# Which of the films that contain selenium comes closest to the wanted ionisation energy

Among 11 films that contain selenium, one is sought whose ionisation energy equals 5.721 eV to within 0.050 eV. Candidates are calculated one by one with r2SCAN+rVV10 in VASP. Relaxation of the structures was done separately, with r2SCAN, before the present calculations.

The band gap of each candidate is known from earlier calculations and is listed below.

| candidate | crystal structure | film | band gap (eV) |
|---|---|---|---|
| MgCdSe2(11-20) | R3m | 10.8 Å | 2.3 |
| ThSeO(100) | P4/nmm | 8.0 Å | 2.2 |
| SnPb2Se3(100) | Immm | 4.3 Å | 1.6 |
| Mg2SeS(110) | P4/mmm | 5.3 Å | 3.4 |
| Sn4PbSe5(100) | I4/mmm | 4.2 Å | 1.4 |
| GeSnTeSe(11-20) | R3m | 8.4 Å | 0.9 |
| Cd5TeSe2S2(100) | I-4m2 | 8.6 Å | 1.5 |
| Cd2TeSe(100) | Pmn2_1 | 6.7 Å | 1.8 |
| PdTeSe(11-20) | P3m1 | 3.9 Å | 0.7 |
| GeSb2Te2Se2(10-11) | R-3m | 10.6 Å | 0.2 |
| PbSe(110) | rock salt | 11.0 Å | 0.3 |

Previous results for films that contain selenium relate the two properties. Those with a larger band gap mostly have a higher ionisation energy, and this directs the choice. Starting with SnPb2Se3(100), the result is 4.917 eV. This is too low, so a crystal with a larger band gap is next: Mg2SeS(110), with 3.4 eV. It gives 5.963 eV. Since the value is too high, the search moves to a smaller band gap. MgCdSe2(11-20), with 2.3 eV, gives 6.204 eV. Contrary to the expected tendency, MgCdSe2(11-20) lies further from the target than before. The band gap alone does not decide the outcome, and the search goes on. A value above the target calls for a smaller band gap. The choice is Cd2TeSe(100), whose band gap is 1.8 eV, and its result is 5.701 eV. This crystal fulfils the condition. The search ends after four runs.